The biaxial strain in the (0001) plane is sought at which InAlN2 (R-3m) has a volume per atom of 11.05 Å³, within 0.01 Å³, using calculations with optB88-vdW in SIESTA. Runs could be performed at -0.5, 0, +0.5 and +1 % and at no other settings.

The first run, at -0.5 %, gives 10.87 Å³.

It is known that stretching a crystal usually gives it more volume. As the current value is too low, the next run uses 0 % and gives 10.96 Å³.

A linear estimate from the last two runs puts the target near +0.50 %. The closest setting available is +0.5 %, which gives 11.05 Å³.

This lies within the tolerance, and the search ends after three runs.